The aim is to find the biaxial strain in the (0001) plane at which the density of Zn2TeS (P3m1) reaches 5.23 g/cm³, within 0.01 g/cm³. This is determined by calculations with MACE-MPA-0+D3(BJ) in MACE. No settings other than -3, -2, -1 and 0 % are accessible to calculation.

At 0 %, the first run yields 5.09 g/cm³. At this stage the result was too low. It is known that stretching a crystal usually lowers its density. Accordingly, the search moved to -1 %, where the calculated value was 5.16 g/cm³.

Drawing a straight line through the two latest results gives about -2.0 % for the target. The run is made at -2 %, the nearest available setting, and yields 5.23 g/cm³. This result lies within the tolerance, and the search ended.